Calculations with FLEUR, using PBEsol, are performed candidate by candidate in order to find which of 14 crystals of three elements has a minimum direct gap of 1.656 eV, within 0.100 eV. The crystal structures had previously been relaxed with r2SCAN.

The mean atomic mass is already known for every candidate and is listed in the following table.

\begin{tabular}{lr}
\hline
candidate & mean atomic mass (u) \\
\hline
Sr4As2O (I4/mmm) & 73.76 \\
Al3SbAs2 (I-4m2) & 58.76 \\
Rb2TeI6 (Fm-3m) & 117.77 \\
La3NbO7 (Cmcm) & 56.51 \\
AlCuS2 (I-42d) & 38.66 \\
Pb3Te2Se (P-3m1) & 159.30 \\
Si3GeO8 (Cmmm) & 23.74 \\
LaNbO4 (P-4m2) & 49.30 \\
Hf2SnO6 (Immm) & 63.52 \\
Sc3AlN4 (P-43m) & 27.23 \\
HfZnF6 (R-3) & 44.73 \\
PbZrO3 (cubic perovskite) & 69.28 \\
ZrHfO4 (I-4m2) & 55.62 \\
Li2PtH6 (Fm-3m) & 23.89 \\
\hline
\end{tabular}

Among crystals of three elements, a higher mean atomic mass has generally gone together with a smaller minimum direct gap in earlier results. The search makes use of this.

For HfZnF6, the first crystal calculated, the minimum direct gap is 6.617 eV.

The next candidate, Pb3Te2Se, has a higher mean atomic mass, namely 159.30 u, since the last result was too high. Its value is 0.596 eV.

The value lies below the target, and Rb2TeI6, whose mean atomic mass of 117.77 u is lower, is tried next. The result is 1.575 eV.

This is the crystal that was looked for, and no further candidates need be examined.